## Finding the biaxial strain in the (0001) plane that gives Al2GaInO6 (R3) a chosen mean nearest-neighbour distance

Suppose we want the mean nearest-neighbour distance of Al2GaInO6 (R3) to be 1.91 Å, within 0.01 Å. At which biaxial strain in the (0001) plane does this happen? We find out through calculations with MACE-MPA-0, run in MACE. Only -1.2, 0, +1.2 and +2.4 % are available as settings for the runs, and any answer must be chosen from among them.

The first run is made at 0 % and gives a value of 1.93 Å. Because the current value is too high, we need to push it the other way. Here a basic physical fact helps: stretching a crystal usually moves its atoms apart. Following it, we choose -1.2 % and obtain 1.91 Å. That result is close enough to the target, 1.91 Å, and the search ends after two runs.